The goal here is to find the biaxial strain in the (100) plane at which SrTaNb2O6 (Amm2) has a volume per atom of 11.85 Å³, within 0.02 Å³. We answer this with LDA, using the unnamed code. Calculations are available at -3, -2, -1 and 0 % and at no other settings.

We start at 0 %. This gives 12.24 Å³.

To correct a value that is too high, we use the fact that stretching a crystal usually gives it more volume. This leads to -2 %, and the run gives 11.99 Å³.

From the last two runs, a linear estimate gives about -3.1 %. The run at -3 %, the nearest setting available, yields 11.86 Å³.

Since this is close enough to 11.85 Å³, the search is complete.